The task is to find, among 10 crystals of space group Pm, one with a band gap of 4.08 eV, within 0.06 eV. Candidates are calculated one by one with mBJ in VASP. Structures: relaxed first with PBEsol, a separate method. The mean atomic mass of each candidate is already known:

| candidate | mean atomic mass (u) |
|---|---|
| Ag2H2SeO | 52.12 |
| Al3GaAs3P | 50.80 |
| Pb6Te2Se3S | 147.28 |
| GaAl3As4 | 56.29 |
| Zn6Cd2TeSeS6 | 63.50 |
| KInH2Se2 | 52.31 |
| ZrHf2TiO8 | 52.01 |
| Ga3InSb2As2 | 89.67 |
| MgCdCu4Si2Se8 | 67.43 |
| ZrHfTi2Se8 | 83.10 |

Among crystals of space group Pm, earlier results link the two properties. When the mean atomic mass is higher, the band gap is mostly smaller. The choice follows this. The search begins with KInH2Se2, whose band gap is 0.36 eV. The last result is too low. So a crystal with a lower mean atomic mass is next: ZrHf2TiO8, with 52.01 u. It gives 4.06 eV. This is the crystal that was sought.